The share of Ni replaced by Ru is varied until the volume per atom of NiSi2 (fluorite) lies within 0.09 Å³ of 15.29 Å³. The volume per atom is obtained with PBE in Quantum ESPRESSO 7.5. Only the settings 0, 25, 50, 75 and 100 % are available for calculation.

The first run, at 50 %, gives 14.27 Å³. The value is too low. The direction is not yet known, so a further run is made at 100 %. It yields 15.25 Å³. This result matches the target of 15.29 Å³ within the tolerance. The search ends here, after two runs.